Searching crystals that contain gallium for a set mean nearest-neighbour distance

Among 13 crystals that contain gallium, the aim was a mean nearest-neighbour distance of 2.80 Å to within 0.03 Å. Each candidate was calculated in turn with SCAN in VASP 6.6.1. The mean atomic mass was already known for each candidate and is listed below.

```
candidate     structure  mean atomic mass (u)
GaAl3N4            R-3m                    26
GaAlP2             P3m1                    40
Sc3Al3Ga2N8          Pm                    29
GaAgTe2           I-42d                   108
MgSc2Ga2         P4/mbm                    51
ScGaN2             P3m1                    36
GaB2PN2            P3m1                    25
Ga2SbAs           P-4m2                    84
AlGaIn2P4            Pm                    56
YGa3         Cu3Au type                    75
Nb3Ga             Pm-3n                    87
TiGa3        Cu3Au type                    64
Al3GaIn4N8           Cm                    45
```

In earlier results for crystals that contain gallium, the mean nearest-neighbour distance was mostly larger when the mean atomic mass was higher. The candidates were chosen with this in mind.

First, MgSc2Ga2 was calculated and gave 2.70 Å. Since the result was too low, we chose TiGa3, with a higher mean atomic mass of 64 u. It gave 2.79 Å. This was the crystal the search had been looking for, found after two runs.